This search finds the share of In replaced by Al that gives In2AsP (Pm) an effective hole mass of 0.084 mₑ, within 0.010 mₑ. Each run is a PBEsol calculation in the unnamed plane-wave code. Only the settings 16.7, 50, 83.3 and 100 % can be computed.

A first calculation at 50 % returns 0.179 mₑ.

Above the target, and with one run the way to go is unclear. The run at 16.7 % gives 0.083 mₑ.

The value falls within the tolerance, and no further runs are needed.

Exactly 0.084 mₑ would follow at about 17.0 %, by interpolation between the runs.